Using UPET with PET-OMat-S, we locate the biaxial strain in the (100) plane at which Zr2Ti2Si3Ge (Pm) reaches a density of 5.23 g/cm³ to within 0.01 g/cm³. The available settings are limited to -1.2, 0, +1.2 and +2.4 %.

At 0 %, the first calculation yields 5.39 g/cm³. We know that stretching a crystal usually lowers its density. As the present value is too high, the search continues with +1.2 % and obtains 5.31 g/cm³. A linear estimate from the last two runs places the target near +2.4 %. We run the closest available setting, +2.4 %, and obtain 5.23 g/cm³. The result meets the target of 5.23 g/cm³ within the tolerance, so the search stops after three runs.